Reaching a chosen mean nearest-neighbour distance in WC (WC type) by adjusting the biaxial strain in the (0001) plane

We determine the biaxial strain in the (0001) plane at which the mean nearest-neighbour distance of WC (WC type) reaches 2.229 Å within 0.002 Å, using PBE calculations in SIESTA. The accessible settings are limited to 0, +1, +2 and +3 %.

We start at 0 % and obtain 2.210 Å.

Because stretching a crystal usually moves its atoms apart, a result that is too low points to +2 % as the next setting. This run gives 2.230 Å. This lies within the tolerance of the target, so the search ends after two runs.